The aim is to find which of 14 phosphorus-doped crystals has a substitution energy of 1.378 eV, to within 0.300 eV. The substitution energy is calculated for one candidate at a time with r2SCAN in the unnamed code. The change in volume per atom of each candidate is known from earlier calculations and is listed below.

```
candidate	crystal structure	defect	change in volume (%)
Ca2Ta2O7	Fd-3m	P-doped, cell of 44 atoms	3.1
La2CuO4	I4/mmm	P-doped, cell of 35 atoms	3.7
AlAs	wurtzite	P-doped, cell of 48 atoms	-0.5
Ti3C2F	P-4m2	P-doped, cell of 24 atoms	2.6
CdCu2SnS4	I-42m	P-doped, cell of 32 atoms	0.1
Ti5Se4	I4/m	P-doped, cell of 27 atoms	-0.2
Zn3Hg2S5	R3m	P-doped, cell of 30 atoms	-0.1
TiO2	Pnma	P-doped, cell of 24 atoms	5.8
K2PtC2	P-3m1	P-doped, cell of 30 atoms	3.9
Si2GeC	P3m1	P-doped, cell of 36 atoms	-0.6
BeCd5Se3S3	P3m1	P-doped, cell of 48 atoms	0.0
ScInSe2	R3m	P-doped, cell of 28 atoms	-0.1
ZnGeO3	Pnma	P-doped, cell of 40 atoms	4.5
CdHgS2	Pna2_1	P-doped, cell of 32 atoms	-0.2
```

Earlier results for phosphorus-doped crystals show that those with a larger change in volume per atom mostly have a higher substitution energy, and this guides the choice of candidates.

P-doped La2CuO4 is taken first, and its substitution energy is 6.921 eV.

Since the result is above the target, P-doped Ti5Se4 is chosen next for its smaller change in volume per atom of -0.2 %. Its result is 0.273 eV.

A straight line through the two most recent results gives an estimated change in volume per atom of 0.4 % for the target. P-doped CdCu2SnS4, whose change in volume per atom of 0.1 % is the nearest available, gives 1.280 eV.

This is the crystal that was sought, and the search ends here.